# Tuning the change in volume per atom of TiS2 (R-3m) by pressure

Exercise: at which pressure does the change in volume per atom of TiS2 (R-3m) reach -6.1 %, within 0.4 %? Calculations with r2SCAN+D3(BJ) in VASP answer this. Runs are possible only at 1, 2, 3 and 4 GPa.

Start at 4 GPa: the result is -8.6 %. Since the first run sat at the end of the range and came out too low, the search can move in one direction only. Step: 3 GPa, giving -6.9 %. Still short of the target in the right direction, we move further to 2 GPa. It yields -5.0 %. Between 2 GPa and 3 GPa the result passes -6.1 %, but no available setting lies within the tolerance. Best: 3 GPa, giving -6.9 %. A straight line through the two results gives about 2.6 GPa for -6.1 %.